We look for the pressure at which HfNiSi2 (Pmm2) has a density of 9.233 g/cm³. A difference of 0.090 g/cm³ is allowed. The runs use PBEsol in VASP. The choice is limited to 0, 5, 10 and 20 GPa. A run at a setting in between is not possible.

We start at 0 GPa. The result is 8.412 g/cm³. The last run gives a value that is too low. The next setting follows from the fact that pressure raises the density. It is 5 GPa, and it gives 8.694 g/cm³. The linear estimate from the last two runs is about 14.6 GPa. The closest setting we can use is 10 GPa. There the result is 8.950 g/cm³. Fit a straight line to the last two points. It predicts the target at about 15.5 GPa. So we try 20 GPa, which gives 9.413 g/cm³. No setting meets the target. The target of 9.233 g/cm³ lies between the results for 10 GPa and 20 GPa, which are neighbours. Neither result is within the tolerance. The closest is 20 GPa, with 9.413 g/cm³. A straight line between the two results reaches 9.233 g/cm³ at about 16.1 GPa.